**Adjusting the biaxial strain in the (10-10) plane to set the volume per atom of Ga3In3As2N4 (P3m1)**

We seek the biaxial strain in the (10-10) plane at which Ga3In3As2N4 (P3m1) has a volume per atom of 17.76 Å³, to within 0.02 Å³, and determine it with PBE calculations in VASP. We are restricted to the settings -1, -0.5, 0, +0.5 and +1 %, since these are the only ones for which calculations can be run.

A first calculation at +1 % yields 17.88 Å³. It helps here to recall that stretching a crystal usually gives it more volume. The value obtained so far is too high, so the next run uses 0 %, on the side this indicates, and yields 17.66 Å³. A straight line through the last two points meets the target at about +0.45 %. The nearest available setting, +0.5 %, yields 17.77 Å³. This is close enough to the target, and no further run is needed.